# Tuning the in-plane stress of Cd4Te3Se (P3m1) by biaxial strain in the (0001) plane

The question is which biaxial strain in the (0001) plane brings the in-plane stress of Cd4Te3Se (P3m1) to -0.752 GPa, within 0.100 GPa. Each run uses r2SCAN in VASP. Runs can be made at -2, -1, +1 and +2 % and at no other settings.

Starting at +1 % gives 0.700 GPa.

So far the result is too high, and more stretching needs more tensile stress. The search therefore moves to -2 %: -1.557 GPa.

A linear estimate from the last two runs puts the target near -0.9 %. The closest setting, -1 %, yields -0.777 GPa.

This is within tolerance of the target, -0.752 GPa, and the search ends after three runs.